Going through films that contain magnesium to match an ionisation energy

The goal is to find, among 8 films that contain magnesium, one with an ionisation energy of 6.34 eV to within 0.06 eV. We compute the ionisation energy candidate by candidate, using HSE06@PBE in GPAW. One thing to keep in mind is that the structures were relaxed beforehand with a different method, PBEsol. Earlier calculations have the band gap for all the candidates, listed below.

| candidate | crystal structure | film | band gap (eV) |
|---|---|---|---|
| MgZn3S4(11-20) | P3m1 | 5.7 Å | 4.05 |
| MgBeO2(11-20) | P3m1 | 10.5 Å | 5.03 |
| MgGeO3(001) | C2/c | 5.1 Å | 4.59 |
| Mg3Te2S(11-20) | P3m1 | 10.9 Å | 3.08 |
| CaMgS2(11-20) | R-3m | 3.8 Å | 3.57 |
| Mg3P2(11-20) | P-3m1 | 8.3 Å | 1.62 |
| Mg5Zn5Te4Se6(11-20) | – | 10 Å, Te at the surface | 3.15 |
| MgZnO2(100) | Pmn2_1 | 6.5 Å | 3.98 |

Here is what guides the choice: among films that contain magnesium, a larger band gap mostly goes with a higher ionisation energy, going by earlier results.

We start with MgZn3S4(11-20), whose ionisation energy comes out as 7.01 eV. The value is too high. A crystal with a smaller band gap is taken next, Mg5Zn5Te4Se6(11-20) (3.15 eV), and gives 6.31 eV. This is the crystal that meets 6.34 eV, and we stop.